## Finding the share of Ti replaced by V at which PbTiO3 (P4mm) reaches a target maximum gap near the Fermi level

The goal is a maximum gap near the Fermi level of 3.25 eV for PbTiO3 (P4mm), within 0.01 eV, by adjusting the share of Ti replaced by V. The runs below were done with HSE06 in the unnamed plane-wave code. The set of settings is fixed at 0, 8.33, 12.5 and 25 %, and runs outside that set are not possible.

The first calculation is at 8.33 % and yields 3.23 eV.

The result falls short of the target, but one point gives no direction. A run at 25 % gives 3.32 eV.

The linear estimate from the last two runs is about 12.0 %. The nearest setting I can use is 12.5 %, and it gives 3.25 eV.

That counts as a match for the target, and the search is finished after three runs.